Problem: which of the 11 crystals that contain antimony has a maximum zone-centre phonon frequency without LO shift of 881.1 cm⁻¹, to within 20.0 cm⁻¹? The maximum zone-centre phonon frequency without LO shift is calculated with SevenNet-l3i5 in SevenNet 0.13.0, one candidate at a time.

Earlier calculations give the mean nearest-neighbour distance of each candidate, listed below.

```
candidate    structure  mean nearest-neighbour distance (Å)
NbSbO5              Cc                               1.9363
NaNbSb2O6         P4mm                               2.0688
GaSbTe3           Immm                               3.0713
Al2GaSb3         I-4m2                               2.6897
ScSbO4             I-4                               1.8996
Al2Sb4As3P3       P3m1                               2.5386
Li2NbSbS6           R3                               2.4162
In2SbP             R3m                               2.6659
LiTi2SbS6           R3                               2.4512
Al3SbAsP          P3m1                               2.4758
TaNb2SbO10        P4mm                               1.9213
```

For crystals that contain antimony, earlier results show the maximum zone-centre phonon frequency without LO shift is mostly lower where the mean nearest-neighbour distance is larger. That points the way.

1. Candidate 1 is In2SbP, with a maximum zone-centre phonon frequency without LO shift of 295.9 cm⁻¹.
2. The value is too low. Moving to a smaller mean nearest-neighbour distance, NbSbO5 (1.9363 Å) gives 888.5 cm⁻¹.

That matches the target within the tolerance, and the search is complete after two runs.